### Finding the pressure that gives BaTiO3 (P4mm) the wanted minimum direct gap

We look for the pressure at which BaTiO3 (P4mm) has a minimum direct gap of 3.719 eV, within 0.010 eV, and run HSE06 calculations in VASP to find it. The crystal structures used here are relaxed beforehand with PBE. We pick the answer from 0, 2.5, 5 and 7.5 GPa, because those are the only settings we can run.

Our first run uses 0 GPa and returns 3.803 eV.

Our first run sits at an extreme setting, and its value comes out too high. Only settings on one side remain, so we try 5 GPa next, which gives 3.641 eV.

From the last two runs, a linear estimate gives about 2.6 GPa. The nearest setting we can use is 2.5 GPa, and it gives 3.717 eV.

That is within the tolerance, so no further runs are needed.